## Adjusting the share of Pb replaced by Pd to bring LaPb3 (Cu3Au type) to a target bulk modulus

The task is to find the share of Pb replaced by Pd for which the bulk modulus of LaPb3 (Cu3Au type) equals 128.85 GPa, allowing 4.00 GPa. Runs are done with PBEsol in VASP 6.6.1. We are restricted to 0, 33.3, 66.7 and 100 %. Any other setting cannot be run.

At 66.7 % the result is 93.71 GPa.

That is below the target. With only one point the direction is unclear, so a second run at 33.3 %, giving 72.75 GPa.

Since the last step went away from the target, the next run is at 100 %, on the other side. It gives 131.25 GPa.

This is close enough to 128.85 GPa, so the search ends here, after three runs.

For exactly 128.85 GPa, interpolation between the runs gives a setting of about 97.9 %.